We looked for a crystal with a minimum optical phonon frequency of 38 cm⁻¹, give or take 5 cm⁻¹, among 13 crystals that contain antimony. Candidates were calculated one by one with WC in SIESTA. The volume per atom of every candidate is already known from earlier calculations:

| candidate | structure | volume per atom (Å³) |
|---|---|---|
| AlInSbP | P-4m2 | 27.44 |
| Na4HgSb2 | R-3m | 33.04 |
| MgGa2Sb2 | R-3m | 26.39 |
| GaInSbAs | Pmm2 | 28.94 |
| Ga4SbP3 | Amm2 | 22.50 |
| GaIn2SbAs2 | Imm2 | 28.85 |
| Al2SbAs | P3m1 | 26.38 |
| NbFeSb | half-Heusler | 17.29 |
| GaSb | wurtzite | 29.04 |
| LiHgSnSb2 | P-4m2 | 29.91 |
| BiSbAs2O10 | P-1 | 14.26 |
| ZnAlSbSe | R3m | 26.55 |
| B2SbAs | P-4m2 | 16.07 |

Earlier results for crystals that contain antimony show that those with a larger volume per atom mostly have a lower minimum optical phonon frequency. This helps decide which candidate to try next.

We start with ZnAlSbSe, which gives 45 cm⁻¹. Too high. We move to a larger volume per atom and try AlInSbP (27.44 Å³), which gives 44 cm⁻¹. Since that is too high, we pick GaIn2SbAs2, whose volume per atom is larger at 28.85 Å³. Its result is 50 cm⁻¹. The rule of thumb fails for GaIn2SbAs2, whose result is further from the target. So the volume per atom alone isn't enough, and the search continues. Since that is too high, we pick GaSb, whose volume per atom is larger at 29.04 Å³. Its result is 37 cm⁻¹. That matches the target of 38 cm⁻¹, so the search ends here.